Sought is the crystal among 11 crystals of space group P3m1 with a maximum zone-centre phonon frequency without LO shift of 303 cm⁻¹, within 20 cm⁻¹. The maximum zone-centre phonon frequency without LO shift is calculated one candidate at a time with MACE-MPA-0 in MACE.

For each candidate, the volume per atom from previous calculations is shown in the table below.

| candidate | volume per atom (Å³) |
|---|---|
| Al3In3B2N8 | 11.336 |
| LaGd3O6 | 14.961 |
| ZnCdSeS | 24.923 |
| Ge3Pb2C | 24.772 |
| GaCuO2 | 12.665 |
| TiTa3Nb4C4 | 13.877 |
| NbCo3Ru2 | 13.276 |
| AlIn5Pt3 | 21.890 |
| ZrSi5SnC5 | 13.153 |
| TaSiN2 | 11.208 |
| ZrHfCrN3 | 10.691 |

For crystals of space group P3m1, earlier calculations indicate that the maximum zone-centre phonon frequency without LO shift is mostly lower where the volume per atom is larger. Candidates are selected with this in mind. The search starts with ZrSi5SnC5, for which 794 cm⁻¹ is obtained. Too high. A larger volume per atom is chosen next, that of AlIn5Pt3 (21.890 Å³), which yields 207 cm⁻¹. Since the value is too low, LaGd3O6 is calculated next for its smaller volume per atom of 14.961 Å³. The result is 520 cm⁻¹. For the target of 303 cm⁻¹, the search was concluded without a result. It is inferred from the computed values and the search rule that a volume per atom between 14.961 Å³ and 21.890 Å³ would be needed. No untried candidate is found in that window. The closest computed value, 207 cm⁻¹, belongs to AlIn5Pt3.